The question is at which biaxial strain in the (001) plane the minimum direct gap of Ga2AsP (P-4m2) reaches 2.03 eV, within 0.01 eV. I answered it with HSE06@PBE calculations in GPAW. Before these calculations, the structures had been relaxed with PBEsol. Only -3, -2, -1 and 0 % are available as settings for the runs.

Starting at 0 %, the result is 1.93 eV. The opening run was at the limit of the settings and gave too low a value. All other settings are therefore on the same side, and -2 % came next. It returned 2.03 eV. That result is within the tolerance of the target, which ends the search.